Which share of Te replaced by Se gives LiScTe2 (R3m) a density of 3.887 g/cm³, to within 0.010 g/cm³? Runs with PBEsol in VASP settle the question. Only the settings 0, 25, 50, 75 and 100 % are available for runs.

The first run, at 0 %, gives 3.917 g/cm³.

The first value is too high, and the setting behind it already lies at the edge of the range. The remaining candidates all lie on one side, and 25 % comes next. It yields 3.882 g/cm³. This lies within the tolerance, so the search stops.